## Which of the crystals of three elements has the wanted formation energy?

Task: among 10 crystals of three elements, find one with a formation energy of −0.4258 eV/atom, within 0.0500 eV/atom. Each candidate is calculated separately with TM in VASP 6.6.1. Known from earlier calculations, the volume per atom of each candidate is given in the following table.

| candidate | structure | volume per atom (Å³) |
|---|---|---|
| Ti7TaC4 | R3m | 13.267 |
| AgPd2Sn | P4/mmm | 16.449 |
| Ga2AsP | R3m | 21.200 |
| ZnHgSe2 | P-4m2 | 25.640 |
| NiPd2Sn | P4/mmm | 14.768 |
| YTaN2 | P6_3/mmc | 12.023 |
| TaNbN2 | Pmm2 | 10.802 |
| LiMgSb | half-Heusler | 20.527 |
| TiVB2 | Amm2 | 9.680 |
| Si2Bi2O7 | Fd-3m | 11.013 |

Among crystals of three elements, earlier results show that a larger volume per atom mostly goes with a higher formation energy. We use this to choose the next candidate.

The first candidate is YTaN2, with a formation energy of −1.5646 eV/atom.

The result is too low, so the search moves to a larger volume per atom. For Ga2AsP, with 21.200 Å³, the value is −0.3309 eV/atom.

From a linear estimate based on the last two results, the target lies near a volume per atom of 20.494 Å³. We take LiMgSb (20.527 Å³) and get −0.3723 eV/atom.

The result is too high, so the search moves to a smaller volume per atom. For AgPd2Sn, with 16.449 Å³, the value is −0.4265 eV/atom.

Here the search ends, since this is the crystal we wanted.